YNbO4 (C2/c): search over share of O replaced by N for a target lattice parameter c

Task: find the share of O replaced by N at which the lattice parameter c of YNbO4 (C2/c) reached 5.085 Å, within 0.004 Å. Calculations were run with r2SCAN in the unnamed plane-wave code. The runs were limited to 0, 3.12, 6.25 and 12.5 %. No other settings were possible.

Started at 6.25 %. Result: 5.061 Å.

Since the value was too low and one run gave no direction, the next run was placed at 0 %. Result: 5.093 Å.

Target bracketed by 0 % and 6.25 %. Next run at 3.12 %, in between: 5.075 Å.

No setting met the target of 5.085 Å. The neighbouring settings 0 % and 3.12 % bracketed it, but neither result was within the tolerance. The closest was 0 %, with 5.093 Å. A straight line between the two results reached the target at about 1.4 %.

Runs, in the order made:

| share replaced (%) | c (Å) |
|---|---|
| 6.25 | 5.061 |
| 0 | 5.093 |
| 3.12 | 5.075 |